Among 12 crystals that contain platinum, a crystal with a density of states near the Fermi level of 0.521 states/eV per atom, within 0.040 states/eV per atom, was sought. Candidates were calculated one after another with rMS-RPBEl in VASP 6.6.1. For each candidate, the volume per atom from earlier calculations is collected in the table below.

```
candidate      structure  volume per atom (Å³)
PtRh3             I4/mmm                  14.0
Ti3Co4Pt            R-3m                  12.7
Pt2Si             I4/mmm                  15.3
Ag3Pt             I4/mmm                  16.5
TiAlPt2           P4/mmm                  14.7
BaPtSi3             I4mm                  19.5
Al3Pt2             P-3m1                  16.1
Cu2Pt        cubic Laves                  12.5
PtRu             WC type                  14.3
TaPt              P4/mmm                  15.9
Zr3Al3Cu2Pt        P-62m                  17.0
Pt3Mo             I4/mmm                  14.9
```

For crystals that contain platinum, a larger volume per atom had mostly coincided with a lower density of states near the Fermi level in earlier results, so candidates were selected with this in mind.

Starting with PtRh3, the density of states near the Fermi level was found to be 1.380 states/eV per atom. The value exceeded the target, and BaPtSi3, whose volume per atom of 19.5 Å³ was larger, was calculated next. It gave 0.332 states/eV per atom. As the result lay below the target, Zr3Al3Cu2Pt was taken next for its smaller volume per atom of 17.0 Å³, and it gave 0.497 states/eV per atom. This crystal therefore matched the target of 0.521 states/eV per atom, and the search was complete after three runs.